The pressure at which the volume per atom of TaNbW2 (F-43m) reaches 16.385 Å³, within 0.040 Å³, was determined from PET-OMAD-S calculations performed with UPET. Only the settings 0, 3, 6 and 12 GPa could be sampled in the calculations.

A value of 16.507 Å³ resulted from the initial run at 0 GPa. The value obtained so far was too high. Since pressure lowers the volume per atom, the search moved to 6 GPa, which gave 16.092 Å³. A linear estimate based on the last two results places the target near 1.8 GPa. The closest available setting is 3 GPa, at which 16.293 Å³ was obtained. The target of 16.385 Å³ falls between the results obtained with 0 GPa and 3 GPa, which are neighbouring settings, yet neither result lies within the tolerance. The nearer value, 16.293 Å³, corresponds to 3 GPa. An estimate of approximately 1.7 GPa is obtained by linear interpolation.